**Crystals that contain zirconium with a prescribed band gap**

Problem: which of 10 crystals that contain zirconium has a band gap of 1.40 eV, within 0.20 eV? The band gap is calculated with HSE06 in VASP 6.6.1, one candidate at a time. Before these calculations, the structures were relaxed with r2SCAN.

The following table lists the mean atomic mass of the candidates, which is known beforehand.

\begin{tabular}{lrr}
\hline
candidate & structure & mean atomic mass (u) \\
\hline
Ba3ZrTi2O9 & Amm2 & 49.53 \\
ZrHf2O6 & Immm & 60.47 \\
La2ZrS2N2 & P-6m2 & 65.88 \\
BaZrS3 & Pnma & 64.95 \\
ZrHf2TiO8 & C2/m & 52.01 \\
ZrPdTe2S2 & P2/m & 86.16 \\
ZrRuPb2O6 & P4/mmm & 70.27 \\
SrCaZrTiO6 & F-43m & 36.28 \\
ZrCoBi & half-Heusler & 119.71 \\
ZrTiO4 & P-4m2 & 33.85 \\
\hline
\end{tabular}

Earlier results for crystals that contain zirconium show that those with a higher mean atomic mass mostly have a smaller band gap. This guides the choice of the next candidate. The search begins with Ba3ZrTi2O9, which gives 4.10 eV. To lower the result, ZrPdTe2S2 is taken next, with a higher mean atomic mass of 86.16 u. It gives 0.00 eV. From the last two results, a straight line places the target near a mean atomic mass of 73.65 u. Nearest among those left: ZrRuPb2O6 (70.27 u). Result: 0.00 eV. Too low. Next is a crystal with a lower mean atomic mass, namely ZrHf2TiO8 (52.01 u), which gives 4.13 eV. A line through the last two points meets the target at a mean atomic mass of about 64.08 u. BaZrS3, with 64.95 u, lies closest and yields 1.60 eV. The result is within the tolerance, so this is the crystal that was looked for.